Which of 9 crystals of space group P3m1 that contain selenium has a minimum direct gap of 1.8 eV, within 0.1 eV? To find out, we calculate the minimum direct gap for one candidate after another with TASK in GPAW. These calculations start from structures that had already been relaxed with r2SCAN.

Below, each candidate is shown with its mean atomic mass, known beforehand.

```
candidate,mean atomic mass (u)
MgZnSe2,62
Mg2TeSe,64
Zn2TeSe,84
Zn2Cd2Te3Se,102
Cd2Pb2Te3Se,138
Cd6Te3Se2S,104
Ge5SnTeSe5,84
Cd2Hg2Te3Se,136
Zn6Te3Se2S,80
```

For crystals of space group P3m1 that contain selenium, earlier results suggest that the mean atomic mass and the minimum direct gap mostly move in opposite directions, so those with a higher mean atomic mass tend to have a smaller minimum direct gap. This guides the choice.

The first candidate is Cd6Te3Se2S, and its minimum direct gap comes out as 1.4 eV. Because the result is too low, we choose Zn2Cd2Te3Se next, whose mean atomic mass of 102 u is lower. Its value is 1.4 eV. Below target. The next choice is Zn2TeSe, with a lower mean atomic mass of 84 u. Its result is 1.8 eV. That matches the target of 1.8 eV closely enough, and this crystal is the one the search was after.